### Search over share of Ge replaced by Si for a wanted maximum zone-centre vibration frequency of TiPtGe (half-Heusler)

What share of Ge replaced by Si brings the maximum zone-centre vibration frequency of TiPtGe (half-Heusler) to 357 cm⁻¹, within 2 cm⁻¹? This was settled by calculations with PBEsol, using the unnamed code. Calculations are restricted to the settings 0, 25, 50, 75 and 100 %, and no others can be run.

The first run, at 100 %, gave 368 cm⁻¹. Since the first run already used an extreme setting and its value came out too high, the search could only continue in one direction. The next run was made at 50 %, which gave 356 cm⁻¹. This lies within the tolerance, and the search was stopped after two runs.